For Cd2AsCl (R-3m), we look for the pressure giving a Fermi velocity of 5.76 ×10⁵ m/s, accepting results within 0.05 ×10⁵ m/s. The calculations use PBE in VASP 6.6.1. No intermediate settings are available, as runs are limited to 0, 2, 4 and 6 GPa.

A first calculation at 0 GPa returns 5.61 ×10⁵ m/s.

With the first run at the limit of the range giving too low a value, the remaining settings all lie on one side of it. Of these, 2 GPa is taken next. The result is 5.84 ×10⁵ m/s.

As the neighbouring settings 0 GPa and 2 GPa bracket 5.76 ×10⁵ m/s but both miss the tolerance, the search closes without a result. The nearest value is 5.84 ×10⁵ m/s, obtained at 2 GPa, and a straight line between the two results meets the target at approximately 1.3 GPa.